### Determination of the biaxial strain in the (0001) plane yielding a specified mean nearest-neighbour distance for Zn3AlInO6 (R3m)

For Zn3AlInO6 (R3m), the biaxial strain in the (0001) plane that brings the mean nearest-neighbour distance to 1.944 Å within 0.001 Å was sought through calculations with PET-OMAD-S in UPET 0.3.1. No settings other than -3, -2, -1 and 0 % can be used in the calculations.

The first run, at 0 %, gave 1.950 Å. Because stretching a crystal usually moves its atoms apart, a value that is too high indicates on which side the next setting should lie. Accordingly, -2 % was tried, with a result of 1.944 Å. The target of 1.944 Å was thus met within the tolerance, and no further runs were made.